Choice of a crystal among crystals that contain gallium by minimum direct gap

Of 10 crystals that contain gallium, one is sought whose minimum direct gap comes to 2.840 eV, within 0.050 eV. Each candidate is calculated in turn with PBEsol+D3(BJ) in GPAW. The table gives the mean nearest-neighbour distance of the candidates, known from earlier calculations.

```
candidate     structure  mean nearest-neighbour distance (Å)
GaAlN2             P3m1                               1.9073
GaN         zinc blende                               1.9649
GaN            wurtzite                               1.9621
AlGa2As2P         I-4m2                               2.4013
AgGaS2            I-42d                               2.3356
AlGa2P3            P3m1                               2.3522
Ga2Cu2TeS3           C2                               2.3002
GaSb           wurtzite                               2.6134
GaAlAs2          Pmc2_1                               2.4348
Ga6AsP5            Pmm2                               2.3611
```

Earlier results for crystals that contain gallium show that those with a larger mean nearest-neighbour distance mostly have a smaller minimum direct gap. This guides the choice among the candidates. For the first candidate, AlGa2P3, the minimum direct gap comes out as 1.972 eV. To raise the result, a crystal with a smaller mean nearest-neighbour distance is taken: GaN (zinc blende) (1.9649 Å). Its result is 1.666 eV. The result for GaN (zinc blende) moved away from the target, against the rule of thumb, so the mean nearest-neighbour distance is not all that counts. To raise the result, a crystal with a smaller mean nearest-neighbour distance is taken: GaAlN2 (1.9073 Å). Its result is 2.826 eV. The result lies within the tolerance, so this crystal is the one sought. The search took three runs.